## Finding the share of Ba replaced by Sr at which BaSnO2 (P2_1/c) reaches a target lattice parameter a

This search varies the share of Ba replaced by Sr for BaSnO2 (P2_1/c) until its lattice parameter a comes within 0.010 Å of 5.188 Å. Each run uses SevenNet-l3i5+D3(BJ) in SevenNet. Runs are possible only at 0, 25, 50, 75 and 100 %.

The first try uses 25 % and yields 5.212 Å. This exceeds the target, but one result cannot say which way to move. A second run at 75 % gives 5.099 Å. With the target between the values at 25 % and 75 %, the next setting is 50 %, between the two. It yields 5.154 Å. The search ends without a match. The target of 5.188 Å lies between the results for 25 % and 50 %, two neighbouring settings, yet both miss by more than the tolerance. 25 % comes closest and gives 5.212 Å. Linear interpolation puts the target at about 35 %.

The table below lists all runs in the order in which they were made.

```
share replaced (%),a (Å)
25,5.212
75,5.099
50,5.154
```